The task is to find the biaxial strain in the (110) plane at which YO (zinc blende) has an in-plane stress of 1.25 GPa. A result within 0.10 GPa counts. We use CHGNet 0.3.0 in the chgnet package. Keep in mind that we cannot pick any setting we like. Runs exist for -2, -1, +1 and +2 % and nothing else.

We begin with a run at -1 %. It returns -0.51 GPa.

We are too low at the moment. Recall that more stretching needs more tensile stress. This points us to +1 %, which gives 0.65 GPa.

From a straight line through the last two results, we expect the target near +2.0 %. The nearest setting on offer is +2 %. There we get 1.23 GPa.

That is within the tolerance, so the search ends.